The task was to determine the pressure that brings the band gap of InCuO2 (R-3m) to 1.889 eV within 0.008 eV. I used HSEsol in VASP 6.6.1 for this. The structures were not relaxed in these calculations but had been relaxed with PBEsol before. As it stands, we can compute results at 0, 1.5, 3 and 6 GPa and at no other settings.

I began at 0 GPa, which gave 1.727 eV. 1.5 GPa was tried next, because the first run, made at the end of the range of settings, gave a value that was too low and left candidates on one side only. It gave 1.766 eV. A linear estimate from the last two runs places the target at about 6.2 GPa. I ran the nearest available setting, 6 GPa, and obtained 1.890 eV. As this is within the tolerance, no further runs were needed. The search took three runs in total.